Out of 10 crystals of space group R3m, which one comes to a minimum direct gap of 3.348 eV, within 0.100 eV? We check the candidates one after another with B3LYP in the unnamed code. These calculations start from structures that had already been relaxed with another method, PBEsol. What we already know is the mean atomic mass of each crystal:

| candidate | mean atomic mass (u) |
|---|---|
| ZnS | 48.72 |
| CdPb3Te2Se2 | 143.39 |
| GaInGeO4 | 45.88 |
| LaN3O6 | 27.69 |
| ZnPb3Te2Se2 | 137.52 |
| Ga2In3As2P3 | 72.67 |
| GaInCdO4 | 51.56 |
| Y2Al2InN5 | 41.66 |
| InGaZnO4 | 44.85 |
| MgGaInO4 | 38.98 |

Previous results give us a rule of thumb for crystals of space group R3m. When their mean atomic mass is higher, their minimum direct gap is mostly smaller, and this guides the choice. Ga2In3As2P3 goes first, and its minimum direct gap comes out at 1.095 eV. The result is below the target, so we turn to a crystal with a lower mean atomic mass, namely LaN3O6 (27.69 u), which gives 4.596 eV. The last two results, joined by a straight line, reach the target at a mean atomic mass of about 43.72 u. Among the remaining crystals, InGaZnO4 is nearest with 44.85 u, giving 3.292 eV. So this is the crystal we set out to find, and it took three runs to get there.